We search 13 crystals that contain europium for an elastic constant C44 of 57 GPa within 3 GPa, running MACE-MPA-0 in MACE on one candidate after another.

The table below lists the mean nearest-neighbour distance of each candidate from earlier calculations.

| candidate | structure | mean nearest-neighbour distance (Å) |
|---|---|---|
| EuPdRuAs2 | P4/nmm | 2.67 |
| Eu2TeS | P4/mmm | 3.12 |
| EuGaRu2As | I4mm | 2.61 |
| Eu2Al3In | R-3m | 3.08 |
| NaEuGa6 | P4/mmm | 3.02 |
| SrEu3O4 | Pm-3m | 2.56 |
| EuZnSe2 | R-3m | 2.83 |
| EuSnN2 | P3m1 | 2.16 |
| EuTi2PbO6 | P4/mmm | 2.13 |
| EuYAl6Ru4 | P6/mmm | 2.65 |
| Eu2TiSnO6 | P4/mmm | 2.14 |
| EuTiSO2 | P4/mmm | 2.23 |
| Eu2ZrTiO6 | P4/mmm | 2.15 |

Earlier results for crystals that contain europium show that a larger mean nearest-neighbour distance mostly goes with a lower elastic constant C44. This guides the choice of the next candidate.

The search begins with Eu2ZrTiO6. Its elastic constant C44 comes out at 79 GPa. To bring the value down, we pick a crystal with a larger mean nearest-neighbour distance, SrEu3O4 at 2.56 Å. It gives 58 GPa. This crystal meets the target of 57 GPa, so the search ends after two runs.